Among 8 crystals of space group Cmmm, I looked for one with a density of states near the Fermi level of 0.29 states/eV per atom within 0.01 states/eV per atom, calculating the density of states near the Fermi level with AM05 in SIESTA for one candidate at a time. The crystal structures were relaxed beforehand with r2SCAN. I list below the mean atomic mass of each candidate, which is known in advance.

```
candidate,mean atomic mass (u)
TiTaAl6,49
HfTiN,80
TiNbAl6,38
TiAl6Mo,38
ZrHfN,95
ZrGa2,77
TiAl6W,49
InWO4,60
```

For crystals of space group Cmmm, previous results indicate that the density of states near the Fermi level is mostly higher when the mean atomic mass is higher. This guided my selection. I started the search with TiAl6Mo, whose density of states near the Fermi level came out as 0.26 states/eV per atom. That is too low. Moving to a higher mean atomic mass, I calculated TiTaAl6, whose mean atomic mass is 49 u, and found 0.29 states/eV per atom. This agrees with 0.29 states/eV per atom within the tolerance, so no further candidates needed to be examined.